# Which of the crystals that contain magnesium has the wanted band gap

The question was which of 13 crystals that contain magnesium had a band gap of 2.520 eV, within 0.100 eV. We calculated the band gap one candidate at a time, with PBE in VASP. Earlier work had computed the mean nearest-neighbour distance for all candidates. The values follow.

```
candidate    structure  mean nearest-neighbour distance (Å)
Mg3ZnSi4N8          P1                               1.8340
Mg2BeAsP          P3m1                               2.5007
MgAl2PbO6       P4/mmm                               2.0164
MgPb2Se2S        P-3m1                               2.8992
Li2Mg3As2Se     P4/mmm                               2.6821
MgHgGeSe4          I-4                               2.4827
MgZn5Bi4         P-42m                               2.8535
MgNb2O6        P-42_1m                               1.9346
Mg10AlTl            C2                               3.1011
CaMg2Sn2S5      I4/mmm                               2.6564
K2MgCrF6        I4/mmm                               2.1589
La2MgP2Te        P-6m2                               2.7180
MgCr2O4         spinel                               1.9982
```

We relied on a trend seen in crystals that contain magnesium. Where the mean nearest-neighbour distance was larger, the band gap was mostly smaller. The next candidate was picked on that basis.

We started with Mg3ZnSi4N8. It gave 3.598 eV. Above the target. A crystal with a larger mean nearest-neighbour distance was needed. We took K2MgCrF6 (2.1589 Å), which gave 1.154 eV. A linear estimate placed the target at a mean nearest-neighbour distance of about 1.9773 Å. Among the remaining crystals, MgCr2O4 was closest at 1.9982 Å. It came out at 1.047 eV. This time the rule of thumb failed. MgCr2O4 was further from the target. So mean nearest-neighbour distance was not all that counted, and we continued. To bring the value up, MgNb2O6 is chosen (mean nearest-neighbour distance 1.9346 Å, smaller). Result: 2.527 eV. That was within the tolerance, so this crystal was the one sought. No more crystals were tried.